Task: find the thickness of a film with (11-20) faces at which the electron affinity of CsKPtBr3Cl3 (R3m) reaches 4.770 eV, within 0.030 eV. We answer this with r2SCAN+D3(BJ)-ATM calculations in the unnamed plane-wave code. The structures used here come from an earlier relaxation with PBE, which is another method. Pick the setting from this list: 3.7, 7.5, 11.2 and 15 Å. Other values cannot be run.

The first run is at 3.7 Å. It gives 4.528 eV. The result of the first run, at an end setting, is too low. This leaves settings on one side only. So 7.5 Å is the next choice. It gives 4.774 eV. The result is within the tolerance. The search is done.